Using the unnamed code with PBE, runs at several settings were made to find the strain along [010] under uniaxial stress at which the density of NiCu5Sn2 (Pmm2) is 8.966 g/cm³, within 0.005 g/cm³. Only the settings -1.6, -0.8, 0, +0.8 and +1.6 % were available for the runs.

The first run, at 0 %, gives 8.930 g/cm³. It is known that stretching a crystal usually lowers its density. As the current value was too low, this pointed towards -1.6 %, and that run returned 8.983 g/cm³.

From a linear estimate based on the last two runs, the target should be reached at about -1.09 %. Running at the nearest available setting, -0.8 %, gives 8.956 g/cm³. Neither -1.6 % nor -0.8 % meets the tolerance, although the target of 8.966 g/cm³ lies between their results and the two settings are neighbours. The closest result is 8.956 g/cm³, from -0.8 %. Drawing a straight line between both results gives about -1.10 % for the target.